Among 10 crystals that contain oxygen, we look for one with a band gap of 5.622 eV, within 0.100 eV. Each candidate is calculated in turn, using r2SCAN+rVV10 in VASP. The crystal structures had been relaxed beforehand with a different method, r2SCAN.

The mean atomic mass is already known for every candidate and is listed below.

\begin{tabular}{lrr}
\hline
candidate & structure & mean atomic mass (u) \\
\hline
Si3CO8 & P3m1 & 18.69 \\
ScTaO4 & P2/c & 48.32 \\
AgSiBO4 & I-4 & 30.11 \\
CaSn2PbO6 & Fm-3m & 58.07 \\
SbNO & Cc & 50.59 \\
KLaTi2O6 & P4/mmm & 36.97 \\
Sn2SeO3 & R-3m & 60.73 \\
Cr2O3 & R-3c & 30.40 \\
Ti2VWO8 & Cmm2 & 38.21 \\
AlAgW2O8 & P2/c & 52.54 \\
\hline
\end{tabular}

We choose with a rule drawn from earlier results for crystals that contain oxygen: a higher mean atomic mass mostly means a smaller band gap.

1. The search begins with Cr2O3, which gives 2.479 eV.
2. Too low. The next candidate, Si3CO8, has a lower mean atomic mass (18.69 u) and gives 5.676 eV.

This is the crystal we were looking for, and the search ends here.